At which biaxial strain in its plane does the band gap of GeBiSbTe4 (single layer) come to 0.489 eV, within 0.008 eV? I settle this with revPBE calculations in PySCF. The geometries had been relaxed with PBEsol before I ran these calculations. The set of settings I can compute is fixed to -0.5, 0, +0.5 and +1 %, and no other setting can be checked.

The first run, at 0 %, gives 0.434 eV. This is too low. With only one run, I cannot tell which way to go, so I try +0.5 % next. It gives 0.383 eV.

The linear estimate from the last two runs is about −0.54 %. The closest setting is −0.5 %. It gives 0.489 eV. The result lies within the tolerance. I end the search after three runs.

I list the complete sequence of runs below, in the order in which I performed them.

```
strain (%)  band gap (eV)
0                   0.434
0.5                 0.383
−0.5                0.489
```